**Searching crystals of space group Pm-3m for a crystal with a given product of resistivity and mean free path**

Our aim is a crystal with a product of resistivity and mean free path of 19.4 ×10⁻¹⁶ Ω m², within 0.5 ×10⁻¹⁶ Ω m², among 14 crystals of space group Pm-3m. We calculate candidates one after the other with PBE in VASP 6.6.1.

For each candidate, the volume per atom is already known from earlier calculations:

| candidate | volume per atom (Å³) |
|---|---|
| Sc3AlN | 17.3 |
| LaRh3B | 15.7 |
| MgNi3B | 11.6 |
| Ca3GeAs | 33.3 |
| Ti3AlC | 14.6 |
| Mn3AlC | 11.0 |
| Ca3GeP | 31.3 |
| CdCo3N | 11.4 |
| Ca3GeN | 22.4 |
| Y3PbC | 23.8 |
| Sc3InB | 20.6 |
| Fe3NiN | 10.8 |
| ScRh3B | 14.0 |
| MgNi3Si | 15.2 |

The search relies on earlier results for crystals of space group Pm-3m, in which a larger volume per atom mostly comes with a larger product of resistivity and mean free path.

The first candidate is LaRh3B, and its product of resistivity and mean free path comes out at 12.0 ×10⁻¹⁶ Ω m². The last value lies below the target, so the next candidate needs a larger volume per atom. We choose Y3PbC (23.8 Å³), which gives 21.9 ×10⁻¹⁶ Ω m². The linear estimate through the last two points is a volume per atom of 21.8 Å³. The nearest candidate still open is Ca3GeN, with 22.4 Å³. The result is 19.2 ×10⁻¹⁶ Ω m². This is the crystal in question, and the search ends after three runs.